Selecting from crystals that contain palladium by maximum zone-centre phonon frequency without LO shift

Among 11 crystals that contain palladium, one with a maximum zone-centre phonon frequency without LO shift of 232 cm⁻¹, within 3 cm⁻¹, is sought. Candidates are calculated one at a time with PET-OMat-S in UPET 0.3.1.

The mean nearest-neighbour distance of the candidates, taken from earlier calculations, is listed below.

```
candidate            mean nearest-neighbour distance (Å)
Fe7Pd (Cmmm)                                       2.458
AlNiPdBi (Pmn2_1)                                  2.592
Pd3Pt5 (I4/mmm)                                    2.794
Mn2PdPt (P4/mmm)                                   2.702
Ni2Cu3Pd4Sn3 (P3m1)                                2.605
HfPdBi (I4mm)                                      2.911
Nb6PdPt (P4/mmm)                                   2.835
Co3Pd (P-6m2)                                      2.489
Cu3Pd3Sn2 (R3m)                                    2.654
CoNi2PdGe4 (Pm)                                    2.385
MnZnPd2 (Pmmm)                                     2.688
```

The choice is guided by earlier results for crystals that contain palladium: where the mean nearest-neighbour distance is larger, values of maximum zone-centre phonon frequency without LO shift are mostly lower. The first result, for Pd3Pt5, is 213 cm⁻¹. Too low. Moving to a smaller mean nearest-neighbour distance, the next candidate is Mn2PdPt (2.702 Å), which yields 231 cm⁻¹. That meets the target of 232 cm⁻¹, and the search stops after two runs.